Using HSE06 calculations in VASP, one crystal at a time, we look among 12 crystals of space group P3m1 for a minimum direct gap of 2.4 eV, within 0.1 eV. We start from structures that had already been relaxed with r2SCAN. For each candidate we already know the mean atomic mass, as shown in the following table.

```
candidate     mean atomic mass (u)
AlB2PN2                         18
Si5Ge11                         59
MgSn2Pb3Se6                    113
GaInN2                          53
Al3Ga3AsP5                      43
ZnCd2Te3                       112
Cd2HgS3                         87
SiGe2                           58
MgZn5Se2S4                      53
Ga4In2Sb3As3                    92
ScAl2BN4                        21
Zn2Cd2TeS3                      72
```

Earlier results for crystals of space group P3m1 show that mean atomic mass and minimum direct gap mostly move in opposite directions, so that a higher mean atomic mass tends to go with a smaller value of minimum direct gap. We use this to guide the choice among the candidates.

The first candidate is Ga4In2Sb3As3, and its minimum direct gap comes out as 0.2 eV. The value lies below the target, so the next candidate should have a lower mean atomic mass. We take ScAl2BN4, with 21 u, and obtain 3.6 eV. Joining the last two results by a straight line, we expect the target near a mean atomic mass of 46 u. The closest remaining candidate is Al3Ga3AsP5, at 43 u, which yields 2.3 eV. This is the crystal we were looking for, and it took three runs to find it.